At which biaxial strain in the (001) plane does the minimum direct gap of MgZn3Te4 (Amm2) reach 1.169 eV, to within 0.005 eV? Calculations with PBE+D3(BJ) in CP2K answer this. Runs are possible only at -0.75, 0, +0.75 and +1.5 %.

A first run is made at +0.75 %. It gives 1.222 eV. That is too high, and one run does not show which way to go. A second run at 0 % gives 1.273 eV. The last two runs, joined by a straight line, point to about +1.53 %. The run is made at +1.5 %, the nearest setting, and gives 1.169 eV. That meets the target of 1.169 eV within the tolerance, so no further runs are needed.

Summary of every run, earliest first.

| strain (%) | minimum direct gap (eV) |
|---|---|
| 0.75 | 1.222 |
| 0 | 1.273 |
| 1.5 | 1.169 |